We want the volume per atom of MoS2 (R3m) to be 16.554 Å³, within 0.080 Å³. The question is which pressure gives this. Calculations with PET-MAD-S 1.6+D3(BJ) in UPET 0.3.1 answer it. Calculations are available only at 0, 2, 4 and 6 GPa.

First, a run at 0 GPa. This gives 17.817 Å³. We have a value that is too high. It is known that pressure lowers the volume per atom. This points to 2 GPa as the next setting. That run gives 17.115 Å³.

Draw a straight line through the last two results. It meets the target near 3.6 GPa. We run at 4 GPa, the closest setting. The result is 16.600 Å³. The result lies within the tolerance. We are done after three runs.